There are 11 crystals of space group C222 that contain silicon to choose from, and the target is a density of states near the Fermi level of 0.395 states/eV per atom, within 0.010 states/eV per atom. Each candidate gets its own PBEsol calculation in VASP.

Previous calculations supply the mean nearest-neighbour distance for all of the candidates, collected here.

| candidate | mean nearest-neighbour distance (Å) |
|---|---|
| Ta2CrSi6 | 2.50 |
| TiNb2Si6 | 2.56 |
| Ta3Si2Ge4 | 2.60 |
| NbCr2Si6 | 2.46 |
| AlSi2O6 | 1.63 |
| Nb3Si4As2 | 2.57 |
| Ti2CrSi6 | 2.49 |
| AlSi2S6 | 2.13 |
| Hf2TiSi6 | 2.61 |
| AlSi2Se6 | 2.29 |
| TiMo2Si6 | 2.51 |

Earlier results for crystals of space group C222 that contain silicon show that those with a larger mean nearest-neighbour distance mostly have a lower density of states near the Fermi level, which helps guide the choice.

1. A calculation for Ta3Si2Ge4 opens the search and yields 0.381 states/eV per atom.
2. Below the target, then. Next in line is Nb3Si4As2, chosen for its smaller mean nearest-neighbour distance of 2.57 Å, and it gives 0.331 states/eV per atom.
3. The result for Nb3Si4As2 moved away from the target, against the rule of thumb, so mean nearest-neighbour distance is not all that counts. The search goes on. Since the value is below the target, NbCr2Si6 follows, its mean nearest-neighbour distance of 2.46 Å being smaller. It returns 0.436 states/eV per atom.
4. The last two points suggest, along a straight line, a mean nearest-neighbour distance near 2.50 Å. Among those left, Ta2CrSi6 is closest at 2.50 Å, and its result is 0.396 states/eV per atom.

This is the crystal the search was looking for, found after four runs.